Runs with MACE-MPA-0 in MACE are used to find the biaxial strain in the (11-20) plane that brings the density of Sc3GeC2 (P6_3/mmc) to 4.24 g/cm³, within 0.01 g/cm³. The choice is limited to -2.25, -1.5, -0.75 and 0 %, since runs are possible only there.

The search starts at 0 %, which gives 4.16 g/cm³.

-1.5 % comes next and gives 4.24 g/cm³. It was chosen because the value so far is too low and stretching a crystal usually lowers its density. That is close enough to 4.24 g/cm³. The search needed two runs in all.